Adjusting pressure to reach a target volume per atom in MgCo6Si3Ge3 (P-6m2)

Using PBE in GPAW, runs on MgCo6Si3Ge3 (P-6m2) are made at several values of pressure until the volume per atom comes to 12.370 Å³, within 0.020 Å³. It should be recorded that runs were possible at 0, 1.5, 3 and 6 GPa and at no other settings.

The first run, at 0 GPa, gave 12.577 Å³. Since the value so far is too high and pressure lowers the volume per atom, the search continued with 1.5 GPa. This run gave 12.471 Å³.

The last two results, joined by a straight line, indicate roughly 2.9 GPa. At 3 GPa, the closest setting, the result was 12.369 Å³. This result falls within the accepted tolerance around the target of 12.370 Å³. No further setting was tested.